This section finds, by PBEsol calculations in VASP, the biaxial strain in the (0001) plane at which the volume per atom of TaN (WC type) comes within 0.01 Å³ of 10.74 Å³. Calculations are available only at 0, +0.5, +1 and +1.5 %.

Run 1: 0 %, result 10.65 Å³.

It is known that stretching a crystal usually gives it more volume. As the value so far is too low, the search continued with +1 %. The result was 10.83 Å³.

The straight line through the previous two results meets the target at roughly +0.50 %, so the next run is at +0.5 %, the closest setting available. It gives 10.74 Å³.

This meets the target within the tolerance. No further runs were made.